# Search for the biaxial strain in the (0001) plane that gives In2Au3 (P-3m1) the wanted density

For In2Au3 (P-3m1), the biaxial strain in the (0001) plane was sought at which the calculated density equals 12.701 g/cm³ within 0.020 g/cm³. All runs used r2SCAN in the unnamed plane-wave code. At -1, 0, +1 and +2 %, and at no other setting, runs could be performed.

A value of 12.544 g/cm³ is obtained in the first run, at +2 %.

It is known that stretching a crystal usually lowers its density. With the current value too low, +1 % is chosen next and yields 12.698 g/cm³.

The result meets the target of 12.701 g/cm³ within the tolerance, which ends the search.